The task is to find the biaxial strain in the (001) plane at which Cs2CdFeC6N6 (Fm-3m) has a density of 3.00 g/cm³, to within 0.01 g/cm³. Each run uses PBE in VASP. Runs can only be done at -2.4, -1.2, 0, +1.2 and +2.4 %. Nothing in between is available.

We start at 0 % and obtain 3.10 g/cm³. We know that stretching a crystal usually lowers its density. With the value so far too high, the next setting to try is +2.4 %. It gives 3.01 g/cm³. This meets the tolerance, which ends the search after two runs.